We searched 10 films that contain selenium for an electron affinity of 3.22 eV (tolerance 0.04 eV), calculating one candidate after another with PBE+D3 in SIESTA. The crystal structures had been relaxed beforehand with PBEsol.

The table gives the band gap of each candidate, taken from earlier calculations.

| candidate | crystal structure | film | band gap (eV) |
|---|---|---|---|
| ZnCd3Se2S2(11-20) | R3m | 8.2 Å | 1.90 |
| Hg2TeSe(11-20) | R3m | 6.7 Å | 1.14 |
| Zn2TeSe(11-20) | R3m | 8.3 Å | 2.12 |
| Zn5Te4Se(100) | Imm2 | 6.4 Å | 1.88 |
| ZnHgTeSe(11-20) | P3m1 | 8.6 Å | 1.42 |
| Zn5Se2S3(11-20) | R3m | 7.7 Å | 2.81 |
| Mg5SeS4(11-20) | R3m | 8.1 Å | 3.21 |
| Rb2Se3(110) | Cmc2_1 | 6.2 Å | 1.43 |
| MgCd4Se4S(100) | Imm2 | 6.4 Å | 1.73 |
| MgZn3SeS3(010) | Cm | 7.8 Å | 3.01 |

Earlier results for films that contain selenium suggest that the electron affinity is mostly smaller where the band gap is larger, and the search uses this as a guide.

For MgCd4Se4S(100), the first candidate, the electron affinity is 3.73 eV. The result is above the target, so we moved to Zn2TeSe(11-20), whose band gap is larger at 2.12 eV. It gives 3.24 eV. So this is the one, and the search is complete after two runs.